Which of 12 crystals of three elements has an effective hole mass of 0.883 mₑ, within 0.030 mₑ? To answer this, the candidates are calculated one at a time with LDA (VWN) in FLEUR MaX-R8.1. The crystal structures had been relaxed with PBE+D3(BJ) before these calculations. The following table collects known values. It lists the band gap of each candidate, as found in earlier calculations.

```
candidate,band gap (eV)
MoSeS (P6_3mc),0.61
WMoO4 (P-6m2),0.44
ZrIN (Pmmn),1.13
ZrSeS (P3m1),0.31
Ga4Te3S (P3m1),0.35
PtSnS4 (P3m1),0.55
HgSnS3 (R-3),0.31
LiGaBr4 (Cmmm),0.90
Sn3SeS5 (P3m1),0.64
ZrNCl (R-3m),1.70
Mo2TeSe3 (P3m1),0.53
Hf3Se2S4 (P3m1),0.34
```

Among crystals of three elements, the band gap and the effective hole mass mostly rise together. So a larger band gap points to a larger effective hole mass. This guides the next choice.

First, Hf3Se2S4 is calculated. The result is 0.278 mₑ. This falls short of the target. The next crystal, ZrIN, has a larger band gap of 1.13 eV. Its result is 0.361 mₑ. Since this is too low, ZrNCl is chosen next. Its band gap, 1.70 eV, is larger. It gives 0.893 mₑ. The value is close enough to 0.883 mₑ. This crystal is therefore the answer.